Target: lattice thermal conductivity at 300 K of GaAlN2 (R3m) equal to 156 W/(m K), within 1 W/(m K). The pressure needed is found from PBEsol calculations in VASP 6.6.1. Calculations can be carried out at 0, 1.5, 3 and 4.5 GPa and at no other settings.

Run 1, at 0 GPa: 143 W/(m K). With the first value too low and the first setting already at the edge of the range, all remaining candidates lie on one side. The run at 1.5 GPa followed, giving 150 W/(m K). A straight line through the last two runs reaches the target at about 2.8 GPa. The nearest available setting, 3 GPa, gives 156 W/(m K). This meets the target of 156 W/(m K) within the tolerance. No further runs were made.